The aim is to find the biaxial strain in the (001) plane that brings the mean nearest-neighbour distance of Si11Ge (Cm) to 2.371 Å with a tolerance of 0.001 Å. Calculations are carried out at the Tersoff level in LAMMPS. The search is restricted to the discrete settings 0, +1.2, +2.4 and +3.6 %.

The first calculation, at 0 %, gives 2.354 Å.

The present value is too low. Because stretching a crystal usually moves its atoms apart, the appropriate next setting is +1.2 %, and this yields 2.363 Å.

A linear estimate based on the last two runs places the target near +2.3 %. The closest setting available is +2.4 %, which yields 2.371 Å.

This value meets the target within the tolerance, and no further calculations are required.

A chronological summary of all runs discussed above is provided in the table that follows.

\begin{tabular}{lr}
\hline
strain (\%) & mean nearest-neighbour distance (Å) \\
\hline
0 & 2.354 \\
1.2 & 2.363 \\
2.4 & 2.371 \\
\hline
\end{tabular}